Aim: find the biaxial strain in its plane at which BiSbTe2Se (single layer) has a minimum direct gap of 1.035 eV, within 0.020 eV. Calculations with PBE in GPAW. Before these calculations, each structure was relaxed with PBEsol. Settings that can be run are limited to -3, -1.5, 0, +1.5 and +3 %.

Run 1, at 0 %, gives 1.114 eV. Above target. To find the direction, a second run at +1.5 %: 1.046 eV. The target was 1.035 eV, and this result is within tolerance. Done.